## Finding the biaxial strain in the (0001) plane that gives InAlN2 (P3m1) a chosen bulk modulus

We look for the biaxial strain in the (0001) plane at which InAlN2 (P3m1) has a bulk modulus of 166 GPa, within 1 GPa, using PBEsol in Quantum ESPRESSO. Only the settings -1.6, -0.8, 0, +0.8 and +1.6 % are available for runs.

Our first run is at -1.6 %. It yields 176 GPa. An extreme setting was used first, and the result was too high. The remaining candidates all lie on one side of it. Next is -0.8 %, with a result of 169 GPa. The last step went the right way but not far enough, so we go further, to 0 %. It gives 162 GPa. There is no setting that works here. The target of 166 GPa falls between the results for -0.8 % and 0 %, two neighbouring settings, and both miss it by more than the tolerance. -0.8 % is nearer, at 169 GPa. A straight-line estimate gives about -0.46 %.